Using HSE06 in the unnamed plane-wave code, I looked for the biaxial strain in the (0001) plane at which the minimum direct gap of Ga4C3 (R-3m) equals 2.206 eV to within 0.010 eV. I could only run the calculations at -1.6, -0.8, 0, +0.8 and +1.6 %, so the answer has to come from those settings.

I started at 0 % and got 2.133 eV. The result is too low, and I do not yet know which way to turn. At −1.6 %, I get 2.245 eV.

Drawing a straight line through the last two results, I expect the target near −1.04 %. I ran the closest available setting, −0.8 %, and got 2.201 eV. That result lies within the tolerance, so three runs were all it took.

Laid out in one place, and in the order in which they were made, the runs look like this.

| strain (%) | minimum direct gap (eV) |
|---|---|
| 0 | 2.133 |
| −1.6 | 2.245 |
| −0.8 | 2.201 |